## Finding the pressure that gives IrO2 (rutile) a target basal-plane product of resistivity and mean free path

The target here is a basal-plane product of resistivity and mean free path of 10.45 ×10⁻¹⁶ Ω m² for IrO2 (rutile), accepted within 0.01 ×10⁻¹⁶ Ω m². Runs at different values of the pressure are calculated with PBEsol in the unnamed code until one meets it. Only the settings 0, 1.5, 3 and 4.5 GPa can be computed.

A first run is made at 0 GPa. It gives 10.56 ×10⁻¹⁶ Ω m². With the first run at the edge of the available settings already too high, the search can only continue in one direction. It proceeds to 1.5 GPa, where the result is 10.52 ×10⁻¹⁶ Ω m². A straight line through the last two runs reaches the target at about 4.1 GPa. The nearest available setting is 4.5 GPa, which gives 10.45 ×10⁻¹⁶ Ω m². The search is complete after three runs, because this value is within the tolerance.